This entry tracks a search over share of Ti replaced by Ta for Ti2Si3Ge (C2). The target is a density of 7.790 g/cm³ within 0.200 g/cm³, and each run uses PBE in the unnamed code. Available settings for the runs: 0, 25, 50, 75 and 100 %, and no others.

A first run is made at 50 % and gives 7.179 g/cm³. That is too low, and one run does not show which way to move, so a second run goes at 25 %. It gives 5.991 g/cm³.

Since the value moved the wrong way, 75 %, on the other side, is tried next and gives 8.341 g/cm³. Neither 50 % nor 75 % comes within tolerance of the target, although the two neighbours bracket 7.790 g/cm³. Of the two, 75 % is closer, at 8.341 g/cm³. By linear interpolation the target would sit at about 63 %.